Task: find the biaxial strain in the (0001) plane at which the mean nearest-neighbour distance of HfPbO3 (R3m) reaches 2.1431 Å, within 0.0009 Å. Calculations with PBE in Quantum ESPRESSO 7.5 answer this. The available settings are -1, 0, +1 and +2 %, and nothing in between can be run.

The first run, at 0 %, gives 2.1307 Å.

So far the result is too low, and stretching a crystal usually moves its atoms apart. That points to +1 %, which gives 2.1366 Å.

From the last two runs, a linear estimate gives roughly +2.1 %. +2 % is the nearest setting on offer, and it yields 2.1430 Å.

That is within the tolerance of the target, so the search ends.